**Target band gap: a search through crystals that contain magnesium**

Task: find which of 14 crystals that contain magnesium had a band gap of 0.70 eV, within 0.08 eV. The band gap was calculated with PBEsol in VASP, one candidate at a time.

Known from previous calculations, the formation energy of the candidates was as follows.

```
candidate           formation energy (eV/atom)
SrMgHfTiO6 (Pmmm)                       -3.008
MgAs2O5 (Cmcm)                          -1.533
MgReS4 (P2/m)                           -0.545
MgTiAl2O6 (P4/mmm)                      -2.481
MgSn3 (P6_3/mmc)                        -0.077
LaMgScO4 (I4mm)                         -3.071
MgSnSe3 (R-3)                           -0.655
MgSiSb2 (Pna2_1)                        -0.006
MgZnAg2 (Heusler)                       -0.169
Mg6SiSn2 (Immm)                         -0.188
Mg2ZnS3 (P-3m1)                         -1.164
MgZrInIr (F-43m)                        -0.509
MgCd3Ag4 (Im-3m)                        -0.123
Mg4CdSe5 (I-4m2)                        -1.082
```

Earlier results for crystals that contain magnesium showed that those with a higher formation energy mostly had a smaller band gap. This guided the choice of candidates.

A first calculation on MgZnAg2 gave a band gap of 0.00 eV. Result too low. Moved to a lower formation energy with Mg4CdSe5 (-1.082 eV/atom): 1.94 eV. Fitting a straight line to the last two results pointed to a formation energy of about -0.498 eV/atom. Next was MgZrInIr, with -0.509 eV/atom, the nearest available. Result: 0.76 eV. That matched the target of 0.70 eV within the tolerance, and the search among crystals stopped here.